Screening crystals that contain nitrogen for a chosen band gap

Which of these 10 crystals that contain nitrogen has a band gap of 4.1 eV, within 0.1 eV? To answer that, the candidates were calculated one at a time with LDA (VWN) in FLEUR. The crystal structures themselves had been relaxed beforehand with a different method, PBE. The mean atomic mass of every candidate was known beforehand. Here it is:

| candidate | structure | mean atomic mass (u) |
|---|---|---|
| Sc4GaN5 | R-3m | 31.96 |
| Al3GaP2N2 | Pm | 30.08 |
| WMo3N4 | P2/m | 65.96 |
| Zr2CN | C2/c | 52.12 |
| WN | NiAs type | 98.92 |
| Sc3InN4 | Pm-3m | 38.21 |
| ScN | P6_3/mmc | 29.48 |
| ScAlIn2N4 | P-42m | 44.70 |
| Si3N4 | P6_3/m | 20.04 |
| InN | rock salt | 64.41 |

Among crystals that contain nitrogen, a higher mean atomic mass has mostly gone with a smaller band gap in earlier results. I used that to guide the choice.

The search begins with Sc3InN4. Its band gap is 0.4 eV. Too low, so the next choice is a crystal whose mean atomic mass is lower. That is Si3N4, at 20.04 u, and it comes out at 4.1 eV. That is close enough to 4.1 eV, so the search stops with this crystal.